## Exercise: choosing among crystals of two elements by density

Among 12 crystals of two elements, we seek a density of 5.2 g/cm³, within 0.4 g/cm³. Each trial is one TPSS calculation in VASP. Each candidate's mean atomic mass is available from the start:

| candidate | mean atomic mass (u) |
|---|---|
| MnPt (P4/mmm) | 125.0 |
| YSb (rock salt) | 105.3 |
| PbS (Cmcm) | 119.6 |
| GaN (wurtzite) | 41.9 |
| AgI (wurtzite) | 117.4 |
| BaHg (CsCl type) | 169.0 |
| NdTe (rock salt) | 135.9 |
| PtTe (zinc blende) | 161.3 |
| BAs (zinc blende) | 42.9 |
| EuO2 (fluorite) | 61.3 |
| GaTl (rock salt) | 137.1 |
| CoIr (WC type) | 125.6 |

Guide: in earlier results for crystals of two elements, the density is mostly higher where the mean atomic mass is higher.

1. Calculating PtTe first yields a density of 9.9 g/cm³.
2. Too high, so the next pick has a lower mean atomic mass: AgI, 117.4 u, giving 5.3 g/cm³.

Its value matches 5.2 g/cm³ within the tolerance, so this is the crystal looked for.